## Finding the biaxial strain in the (001) plane that gives SiO2 (rutile) the mean nearest-neighbour distance we want

Our goal here is a mean nearest-neighbour distance of 1.7657 Å for SiO2 (rutile), within 0.0006 Å. We vary the biaxial strain in the (001) plane and calculate each setting with MACE-MPA-0+D3(BJ) in MACE. Here the calculations cover -1.5, 0, +1.5 and +3 % and no other settings.

At 0 %, our first calculation gives 1.7744 Å.
We're above the target, but with a single run we can't tell which direction helps. So we run at +1.5 % and get 1.7703 Å.
Fitting a straight line to the last two results, we land at roughly +3.2 %. The closest setting is +3 %, and there we get 1.7660 Å.
This one lands close enough to 1.7657 Å, inside the tolerance, and the search ends.

Here are all the runs we just went through, in the order we made them.

```
strain (%),mean nearest-neighbour distance (Å)
0,1.7744
1.5,1.7703
3,1.7660
```